Which of 16 crystals that contain oxygen has a mean nearest-neighbour distance of 3.00 Å, within 0.04 Å? The mean nearest-neighbour distance is calculated for one candidate at a time with optB88-vdW in VASP 6.6.1.

Each candidate's mean atomic mass is available in advance, as listed here.

```
candidate                  mean atomic mass (u)
Ba2TiNbO6 (P4/mmm)                        51.14
Hf2SO (P-6m2)                            101.26
Ba3Sn2O7 (I4/mmm)                         63.45
SrCrO2 (P4/mmm)                           42.90
GeSn3O8 (Immm)                            46.40
CuBiO2 (P4mm)                             76.13
Sr3PbO (Pm-3m)                            97.21
Li2NbPO6 (R3)                             23.38
Si2Bi2O7 (Fd-3m)                          53.28
Ba3PbO (Pm-3m)                           127.04
Ba3GaO (Pm-3m)                            99.54
Li2O (antifluorite)                        9.96
TiO2 (I4_1/amd)                           26.62
Sr2TiSnO6 (I4/m)                          43.78
SiO2 (I-42d)                              20.03
BaZrO3 (cubic perovskite)                 55.31
```

Earlier results for crystals that contain oxygen show that those with a higher mean atomic mass mostly have a larger mean nearest-neighbour distance. This guides the choice. First calculated: Ba3Sn2O7, at 2.25 Å. Too low. The next choice is Ba3PbO, whose mean atomic mass is higher at 127.04 u. It yields 2.98 Å. The target value 3.00 Å is met by this crystal, and the search stops.